Using PET-OMat-S+D3(BJ) in UPET 0.3.1, I searched for the biaxial strain in the (100) plane at which HfPtS4 (P2/m) has a mean nearest-neighbour distance of 2.444 Å, within 0.001 Å. My runs can be set up at 0, +0.8, +1.6 and +2.4 % and nowhere else.

My first run was at +2.4 %, and the result is 2.450 Å. So far the value is too high. Since stretching a crystal usually moves its atoms apart, I moved to +1.6 %, which gives 2.446 Å. That was the right direction, but not far enough. The next run, at +0.8 %, gives 2.444 Å. The result meets the target of 2.444 Å within the tolerance, so the search ends after three runs.